The share of Te replaced by Se at which the lattice parameter a of PbTe (rock salt) reaches 6.2960 Å, within 0.0200 Å, is determined from PBE calculations performed with VASP. Only the settings 0, 25, 50, 75 and 100 % were accessible to the calculations.

The first run, at 25 %, gives 6.4826 Å. Being too high, this value is followed by a second run at 75 %, which is needed to determine the direction of change and gives 6.3081 Å. With this value, the target of 6.2960 Å is reached within the tolerance after two runs, and the search was stopped.